# SrCaSn2O6 (Fm-3m): finding the pressure that gives the wanted mean nearest-neighbour distance

For SrCaSn2O6 (Fm-3m), which pressure gives a mean nearest-neighbour distance of 2.179 Å? A result within 0.002 Å counts. We find out with PBEsol in VASP. The calculations can be done at 0, 2.5, 5 and 7.5 GPa. No other settings are available.

At 0 GPa, the first run gives 2.189 Å. With the value too high, we look to what we know: pressure usually brings the atoms closer together. This points to 5 GPa, which gives 2.168 Å.

Using a straight line through the last two runs, we expect the target near 2.4 GPa. The closest setting is 2.5 GPa, and it gives 2.178 Å. That is within the tolerance, so the search stops here.